A formation energy of -0.156 eV/atom, with a tolerance of 0.030 eV/atom, is to be found among 8 crystals that contain aluminium. Each candidate is calculated separately with SevenNet-l3i5 in SevenNet 0.13.0.

For each candidate, the mean atomic mass is already available:

| candidate | structure | mean atomic mass (u) |
|---|---|---|
| ScAl3O6 | R3 | 22 |
| Zr3Al3C5 | P6_3/mmc | 38 |
| AlIn3Bi4 | P-43m | 151 |
| AlCoAgPt | P4mm | 97 |
| GaAlAs2 | P3m1 | 62 |
| Ti3NbAl2C2 | P3m1 | 39 |
| ScAlBN3 | P3m1 | 21 |
| GaAlP2 | Pmn2_1 | 40 |

Among crystals that contain aluminium, mean atomic mass and formation energy mostly rise together according to earlier results. This trend was used to pick the next candidate.

The search begins with Zr3Al3C5. Its formation energy comes out as -0.595 eV/atom.

This is too low, so a crystal with a higher mean atomic mass is taken next: GaAlP2, with a mean atomic mass of 40 u. It gives -0.536 eV/atom.

Too low a value is obtained, so the search moves to a higher mean atomic mass. GaAlAs2, at 62 u, gives -0.416 eV/atom.

From a straight line through the two most recent results, a mean atomic mass of about 110 u is expected to meet the target. AlCoAgPt, with 97 u, is nearest among those left and yields -0.146 eV/atom.

With the target of -0.156 eV/atom matched within tolerance, the search ends at this crystal after four runs.